# Solution: the strain along [001] under uniaxial stress needed for a given band gap of ZrTi3O8 (C222)

We look for the strain along [001] under uniaxial stress that brings the band gap of ZrTi3O8 (C222) to 2.258 eV, allowing a deviation of 0.005 eV. Each run uses vdW-DF-cx in SIESTA. The structures used here come from an earlier relaxation with PBE. Keep in mind that the crystal can be computed at -1, 0, +1 and +2 % only.

A first run is made at 0 %, and it gives 2.228 eV. Since the result is too low and one point alone does not give a direction, a second run follows at +1 %. The result is 2.197 eV. From a straight line through the two latest points, the target should be near −1.0 %. At −1 %, the nearest possible setting, we get 2.256 eV. The search is therefore complete after three runs, with the result within the tolerance.